# Volume per atom of GeSnO4 (Cmmm) as a function of pressure

At which pressure does the volume per atom of GeSnO4 (Cmmm) come to 10.428 Å³, within 0.020 Å³? The question is addressed by calculations with PBEsol, carried out in VASP 6.6.1. Runs can be carried out at 0, 2.5, 5 and 7.5 GPa, and at no other settings.

Starting at 0 GPa, the calculation returns 10.794 Å³. As the result is too high and pressure lowers the volume per atom, the search moves to 2.5 GPa. That run gives 10.668 Å³.

A linear estimate based on the last two results gives about 7.3 GPa. At 7.5 GPa, the nearest available setting, the value is 10.442 Å³. With this value inside the tolerance, no further runs are needed.